# Searching among films with (110) faces for a crystal with a chosen ionisation energy

Which of 10 films with (110) faces has an ionisation energy of 7.296 eV, to within 0.060 eV? The ionisation energy is calculated for one candidate after another with PBE in CP2K. Listed here is band gap for the candidates, as found in earlier calculations.

\begin{tabular}{lrrr}
\hline
candidate & crystal structure & film & band gap (eV) \\
\hline
HgTe(110) & – & 14 Å, Te at the surface & 0.3 \\
CuCl(110) & zinc blende & 3.8 Å & 1.4 \\
SiGe7(110) & C2/m & 13.0 Å, H-capped & 0.4 \\
TiO2(110) & C2/m & 10.7 Å & 2.8 \\
AlIn2N3(110) & – & 11 Å, Al at the surface & 0.3 \\
LiInTe2(110) & I-42d & 13.8 Å & 1.6 \\
ZnSe(110) & zinc blende & 4.1 Å & 2.4 \\
Ge(110) & diamond & 10.1 Å, H-capped & 0.6 \\
BAs(110) & zinc blende & 6.8 Å & 0.6 \\
CdSe(110) & zinc blende & 11.0 Å & 1.2 \\
\hline
\end{tabular}

In earlier results for films with (110) faces, band gap and ionisation energy mostly rise together: a larger band gap goes with a higher ionisation energy. This guides the choice.

Starting with ZnSe(110), the calculation gives 5.897 eV. Too low. Next is TiO2(110), whose band gap of 2.8 eV is larger, with a result of 7.283 eV. That matches 7.296 eV closely enough, so the search stops after two runs.